Here the share of As replaced by P serves as the setting to be tuned. The goal is a mean nearest-neighbour distance of 2.342 Å for HfNi4As2 (P4_2/mnm), within 0.005 Å, as calculated with r2SCAN in VASP. Runs could be carried out at 0, 25, 50, 75 and 100 % and at no other setting.

At 0 %, the result is 2.391 Å. The first run was made at an extreme setting. Its result was too high. This left only the settings on one side as candidates. The next choice was 25 %, which gave 2.341 Å.

The target was 2.342 Å, and this result lies within the tolerance. The search therefore ends. The setting for exactly 2.342 Å, interpolated between the runs, is about 24.5 %.